At which pressure does the mean nearest-neighbour distance of CsRbPb2I6 (P4/mmm) come to 3.304 Å? We accept results within 0.010 Å. The calculations use PBEsol in GPAW 26.7.0. Only the following settings are possible for the runs: 0, 1.5, 3, 4.5 and 6 GPa.

At 0 GPa, the first run gives 3.383 Å. The result was too high, so the setting had to change. From physics, pressure usually brings the atoms closer together. This points to 3 GPa, which gave 3.239 Å. A linear estimate from the last two runs gives about 1.6 GPa. The closest setting we have is 1.5 GPa. The run there gives 3.301 Å. This result is within the tolerance. The search took three runs in total.